The search concerns 14 crystals that contain titanium, of which one with a density of states near the Fermi level of 0.82 states/eV per atom (within 0.02 states/eV per atom) is wanted. Each density of states near the Fermi level is calculated separately with PBEsol in FLEUR MaX-R8.1. The geometries were taken from an earlier relaxation with PBE.

The table below gives the mean atomic mass, which is known beforehand for each candidate.

\begin{tabular}{lrr}
\hline
candidate & structure & mean atomic mass (u) \\
\hline
Ti2VCN2 & P3m1 & 31.12 \\
ZrTiNb2N4 & C2/m & 47.62 \\
TiNb2C & P6\_3/mmc & 61.42 \\
Ti3TaSi4 & Pm & 54.61 \\
TiSe & NiAs type & 63.42 \\
Ti5CN4 & R-3m & 30.74 \\
TiMoSi4 & F222 & 42.69 \\
Li2ScTiRh4 & R-3m & 64.79 \\
YTiO3 & cubic perovskite & 36.95 \\
HfTi4N5 & I4/m & 44.00 \\
ZrTiGe2 & Cmmm & 71.09 \\
HfTiSiGe & Pmm2 & 81.77 \\
TiTaAg2 & P2/m & 111.14 \\
TiTaC2 & P4/mmm & 63.21 \\
\hline
\end{tabular}

Earlier results for crystals that contain titanium show that a higher mean atomic mass mostly goes with a higher density of states near the Fermi level. This is used to guide the choice.

A density of states near the Fermi level of 0.49 states/eV per atom is obtained for the first candidate, ZrTiGe2.

This is too low, so a crystal with a higher mean atomic mass is taken next: TiTaAg2, with 111.14 u. It gives 0.83 states/eV per atom.

The target is met by this crystal, so no further candidates are examined.